Using PBEsol in the unnamed code, we search for the strain along [100] under uniaxial stress at which Al2Ga3InAs4P2 (P1) has a mean nearest-neighbour distance of 2.404 Å, to within 0.001 Å. Calculations are available only at -2, -1, 0, +1 and +2 %.

We begin at 0 %, which gives 2.409 Å. The value so far is too high. Since stretching a crystal usually moves its atoms apart, the next run used -2 %, which gave 2.401 Å. The linear estimate from the last two runs places the target near -1.2 %. We run at -1 %, the closest available setting, and obtain 2.405 Å. The target of 2.404 Å is thus met within the tolerance, and the search stops here.